## Matching a specified bulk modulus among crystals that contain tin

Target: bulk modulus of 111.64 GPa, tolerance 6.00 GPa. Candidates: 14 crystals that contain tin. Method: PET-MAD-S 1.6. Program: UPET 0.3.1. Calculations are made one candidate at a time. The mean nearest-neighbour distance of each candidate, known from earlier calculations, is listed below.

| candidate | mean nearest-neighbour distance (Å) |
|---|---|
| Ge3SnF8 (C2) | 1.900 |
| SiSnC3 (R3m) | 1.855 |
| Sn2BrNF4 (Pmmm) | 2.141 |
| Mg2SnPb2S5 (R3m) | 2.774 |
| SiGe2SnO8 (Immm) | 1.842 |
| Si3Ge2SnC2 (Pm) | 2.071 |
| LaPd2Sn (P4/mmm) | 3.045 |
| Hf3SnTeSe2S5 (Cm) | 2.601 |
| Ca3SnTe4 (Pm-3m) | 3.187 |
| AgAuSn2 (P-3m1) | 2.815 |
| ZnSnAs2 (P3m1) | 2.518 |
| TiSi2Ge4Sn (P222_1) | 2.462 |
| Sr4Al3InSn4 (P3m1) | 2.978 |
| Ge2SnC3 (Imm2) | 2.007 |

In earlier results for crystals that contain tin, crystals with a larger mean nearest-neighbour distance mostly had a lower bulk modulus, and this is used to direct the search.

1. Candidate 1: AgAuSn2. Calculated bulk modulus: 64.44 GPa.
2. Below target. Selecting a smaller mean nearest-neighbour distance: TiSi2Ge4Sn, mean nearest-neighbour distance 2.462 Å, result 65.36 GPa.
3. To raise the result, Sn2BrNF4 is chosen, whose mean nearest-neighbour distance is smaller (2.141 Å). Its value is 72.72 GPa.
4. Since the value falls short of the target, the search moves to a smaller mean nearest-neighbour distance. SiSnC3, at 1.855 Å, gives 186.76 GPa.
5. From a linear estimate, the target corresponds to a mean nearest-neighbour distance near 2.043 Å. Si3Ge2SnC2, with 2.071 Å, is the nearest remaining choice and gives 110.44 GPa.

The value lies within the tolerance around the target of 111.64 GPa, so this crystal is the one sought.